We look for the pressure that brings the minimum direct gap of BaTi2PbO6 (Fm-3m) to 1.853 eV, allowing a tolerance of 0.008 eV. The calculations use PBEsol in VASP. Since calculations could be done at 0, 4, 8, 12 and 16 GPa only, the question must be answered among these values.

Starting at 4 GPa, we find 1.902 eV. We are above the target, but one result is not enough to fix the direction. A run at 12 GPa gives 1.978 eV. A linear estimate based on the last two results gives about -1.2 GPa. The closest setting available is 0 GPa, and there the result is 1.858 eV. This lies within the tolerance, so 1.853 eV counts as reached after three runs in total.